The task is to find the pressure at which BaInP (I4_1md) has a lattice parameter c of 14.6666 Å. A result within 0.0200 Å counts. We use PBEsol in Quantum ESPRESSO. The answer must come from the settings we can actually run. Those are 0, 1.5, 3 and 4.5 GPa, and only those.

We start at 0 GPa. The result is 15.0248 Å. So far the value is too high. Since pressure usually shortens the lattice parameters, the search moves to 3 GPa. That run gives 14.8056 Å. Draw a straight line through the last two runs. It reaches the target at about 4.9 GPa. The nearest available setting is 4.5 GPa. It gives 14.6754 Å. That is within the tolerance, so the search ends.